At what biaxial strain in the (0001) plane does the strain normal to the plane of Ni4Si3Ge (R3) come to -1.090 %, within 0.100 %? To answer this, we ran calculations with PBE in the unnamed plane-wave code at a sequence of settings. The set of settings we were able to run comprises -1, -0.5, +0.5 and +1 % and nothing else.

A first run at -0.5 % yielded 0.555 %.

Since a crystal that is stretched in a plane usually gets thinner across it, and the value found so far was too high, the search shifted to +1 %, where the result was -1.073 %.

This lies within the tolerance, so the search ended here after two runs.